Looking through bismuth-doped crystals that contain germanium for a given change in volume per atom

Of 10 bismuth-doped crystals that contain germanium, I want the one whose change in volume per atom is 2.2 %, within 0.2 %. Calculations with MACE-MPA-0 in MACE 0.3.16 are done for one candidate at a time.

Earlier calculations provide the distance to the site's neighbours for all candidates, listed here.

| candidate | crystal structure | defect | mean distance to neighbours (Å) |
|---|---|---|---|
| Ga4GeSb2Se | I-42m | Bi-doped, cell of 40 atoms | 2.737 |
| SiGe2Sn | R3m | Bi-doped, +3% biaxial strain in the (0001) plane, cell of 28 atoms | 2.736 |
| Ge3N4 | P6_3/m | Bi-doped, cell of 28 atoms | 2.148 |
| La2MgGeO6 | R-3 | Bi-doped, cell of 70 atoms | 2.241 |
| SiGe | zinc blende | Bi-doped, cell of 32 atoms | 2.682 |
| Hf2SiGeO8 | I-4 | Bi-doped, cell of 24 atoms | 2.352 |
| GeSn | P3m1 | Bi-doped, cell of 24 atoms | 2.911 |
| SiGeSn | P3m1 | Bi-doped, cell of 36 atoms | 2.718 |
| SiGe2SnO8 | Cmm2 | Bi-doped, cell of 24 atoms | 2.166 |
| Ge7Sn | Pmm2 | Bi-doped, cell of 32 atoms | 2.709 |

For bismuth-doped crystals that contain germanium, those whose distance to the site's neighbours is larger have mostly had a change in volume per atom that is smaller, according to earlier results. That guides which candidate comes next.

I start with Bi-doped SiGeSn, which gives 1.7 %. Too low, so I pick Bi-doped SiGe, whose distance to the site's neighbours is smaller at 2.682 Å. Its result is 2.1 %. The search is complete after two runs, since this crystal is the one that was looked for.